The task: find the biaxial strain in the (0001) plane that gives InN (wurtzite) a volume per atom of 16.8 Å³, within 0.1 Å³. We calculate with MACE-MPA-0 in MACE. We restrict the search to the settings we can compute, which are -1.5, 0, +1.5 and +3 %.

Run one uses +1.5 % and yields 16.5 Å³.

Here stretching a crystal usually gives it more volume. Our result is too low, so +3 % is the sensible next step. It yields 16.8 Å³. This lies within the tolerance of the target, so the search ends.